To find which of 12 crystals of four elements reaches a mean nearest-neighbour distance of 2.1217 Å within 0.0300 Å, the mean nearest-neighbour distance is calculated for one candidate after another with MACE-MPA-0 in MACE. The table below lists the mean atomic mass already known for each candidate.

| candidate | mean atomic mass (u) |
|---|---|
| SrSc2ZrO6 (R32) | 36.5 |
| Li2Mg2Pb2O5 (P-3m1) | 50.6 |
| Ga6BiSbAs4 (Pmn2_1) | 87.4 |
| ZrHfGeO6 (P3m1) | 48.7 |
| Al3Ga2InN6 (P31m) | 34.9 |
| Ga2In2AsN3 (Pmm2) | 60.8 |
| Ba2ZrSnO6 (Fm-3m) | 58.1 |
| CaZn5CdPt5 (P3m1) | 121.2 |
| GaTlCu2S4 (I-42m) | 66.2 |
| Ga3InB4O12 (R32) | 28.0 |
| ZnCdSi2O6 (R3) | 33.0 |
| VFe5Ge2Sn2 (Cm) | 71.3 |

Among crystals of four elements, a higher mean atomic mass mostly goes with a larger mean nearest-neighbour distance, according to earlier results. The search uses this. The first candidate is SrSc2ZrO6, with a calculated mean nearest-neighbour distance of 2.0660 Å. To bring the value up, ZrHfGeO6 is taken next, with a higher mean atomic mass of 48.7 u. It gives 2.1066 Å. The target value 2.1217 Å is met by this crystal, and the search stops.